We seek the pressure that brings the mean nearest-neighbour distance of YAgO2 (P6_3/mmc) to 2.1149 Å, within 0.0040 Å, using CHGNet 0.3.0 calculations in the chgnet package. Only the settings 0, 4, 8, 12 and 16 GPa are available for calculation.

At 0 GPa, the first run gives 2.1391 Å. Result so far: too high. Known relation: pressure usually brings the atoms closer together. Next setting accordingly: 8 GPa. Value: 2.0984 Å.

A straight line through the last two runs reaches the target at about 4.8 GPa. The nearest available setting is 4 GPa, which gives 2.1138 Å. The target is 2.1149 Å, and this result is within the tolerance. Total: three runs.